Which of the fluorine-doped crystals has the wanted substitution energy?

Here it is shown how one of 10 fluorine-doped crystals can be found with a substitution energy within 0.2 eV of -5.0 eV. Each calculation is made with r2SCAN+D3(BJ)-ATM in the unnamed plane-wave code and covers a single candidate.

From earlier calculations, the distance to the site's neighbours is already available for every candidate. These values are shown below.

\begin{tabular}{lrrr}
\hline
candidate & crystal structure & defect & mean distance to neighbours (Å) \\
\hline
HfTaC2 & R-3m & F-doped, cell of 28 atoms & 2.447 \\
AcH2 & fluorite & F-doped, cell of 48 atoms & 2.588 \\
ThO2 & I4/mmm & F-doped, −2\% biaxial strain in the (001) plane, cell of 24 atoms & 2.467 \\
KClO3 & P2\_1/m & F-doped, cell of 40 atoms & 2.020 \\
InGaZnO4 & R3m & F-doped, cell of 28 atoms & 2.278 \\
MgSb2O6 & P4\_2/mnm & F-doped, cell of 36 atoms & 2.151 \\
IrO2 & P4\_2/mnm & F-doped, cell of 24 atoms & 2.074 \\
NbO & Pm-3m & F-doped, cell of 24 atoms & 2.212 \\
LiNbO2 & P6\_3/mmc & F-doped, cell of 32 atoms & 2.207 \\
Zr3CN & R3c & F-doped, cell of 30 atoms & 2.392 \\
\hline
\end{tabular}

Among fluorine-doped crystals, a larger distance to the site's neighbours has mostly been found together with a lower substitution energy in earlier results. The search is guided by this rule.

The first candidate is F-doped InGaZnO4, for which a substitution energy of 0.4 eV is obtained. This result is too high, so a crystal with a larger distance to the site's neighbours is chosen next: F-doped AcH2, whose distance to the site's neighbours is 2.588 Å. It gives -4.9 eV. This result lies within the tolerance, and the search among the crystals is stopped here after two runs.